**Biaxial strain in the (0001) plane as a means of setting the in-plane stress of AlIn6Sb3As4 (R3m)**

The question taken up next concerns AlIn6Sb3As4 (R3m): which biaxial strain in the (0001) plane gives it an in-plane stress of -1.5 GPa, to within 0.2 GPa? It is settled by calculations with PBEsol in SIESTA. Calculations are available at -2, -1, +1 and +2 % and at no other settings.

The search opens with a run at -1 %, which gives -1.1 GPa.

The value so far is too high. Since more stretching needs more tensile stress, the next setting is -2 %, which gives -2.2 GPa. For the target of -1.5 GPa, the search ends without a match. The adjacent settings -2 % and -1 % fall on either side of it, neither within the tolerance. Closest is -1 %, at -1.1 GPa, and a straight line between the two results meets the target near -1.4 %.